We determine at what thickness of a film with (100) faces the mean nearest-neighbour distance of Cu5Pt (C2/m) comes to 2.555 Å within a tolerance of 0.001 Å. The calculations are carried out with MACE-MPA-0 in MACE. Only the settings 5.2, 10.5, 15.7 and 20.9 Å are admissible in the runs, which means that the search proceeds over these values alone.

The first run, at 20.9 Å, gives 2.560 Å.

With the first run placed at the outermost setting and its result above the target, every remaining candidate lies on one side. The next step is 10.5 Å, and it gives 2.547 Å.

Since the results at 10.5 Å and 20.9 Å bracket the target, we continue at 15.7 Å, which lies between them, and obtain 2.556 Å.

That is close enough to the target, so the search stops at this point, having taken three runs.